# Selecting among crystals of two elements by formation energy

Using BLYP in Quantum ESPRESSO, we calculate the formation energy of 10 crystals of two elements one by one until a value of -0.943 eV/atom, within 0.030 eV/atom, is found. The following table lists the volume per atom of the candidates, taken from earlier calculations.

\begin{tabular}{lr}
\hline
candidate & volume per atom (Å³) \\
\hline
ZnO (wurtzite) & 12.7 \\
ZrB2 (P6/mmm) & 10.6 \\
ScN (rock salt) & 11.8 \\
VB2 (P6/mmm) & 8.1 \\
ZnO (rock salt) & 10.5 \\
HfN (rock salt) & 12.1 \\
ZrN (rock salt) & 12.6 \\
ZnO (P4\_2/mnm) & 13.3 \\
VN (rock salt) & 9.1 \\
TiB2 (P6/mmm) & 8.8 \\
\hline
\end{tabular}

Among crystals of two elements, a larger volume per atom mostly goes with a lower formation energy, according to earlier results. The search uses this trend.

The first candidate is ZnO (wurtzite), with a calculated formation energy of -1.513 eV/atom. The value is too low. We therefore turn to ZnO (rock salt), whose volume per atom is smaller at 10.5 Å³, and obtain -1.268 eV/atom. To raise the result, we select VN, with a smaller volume per atom of 9.1 Å³. Its value is -0.919 eV/atom. This crystal meets the target, and no further candidates are examined.